The aim is to find the biaxial strain in its plane for which NiO (single layer) has a maximum atomic spin moment of 1.011 μB, with a tolerance of 0.009 μB. Each run is a calculation with PW91 in ABINIT. All crystal structures were first relaxed with PBE, and the calculations were then done on those structures. Calculations are available only at the following settings: -2, -1, 0, +1 and +2 %.

The search begins with a run at 0 %. The result is 0.939 μB. Too low. Since one point says nothing about the direction, we make a second run at -2 %, which gives 0.834 μB.

The last two runs, joined by a straight line, point to about +1.4 %. The nearest available setting is +1 %. It gives 0.977 μB. A linear estimate from the last two runs puts the target near +1.7 %. We use the closest available setting, +2 %, and get 1.013 μB. This meets the target within the tolerance. In total the search took four runs.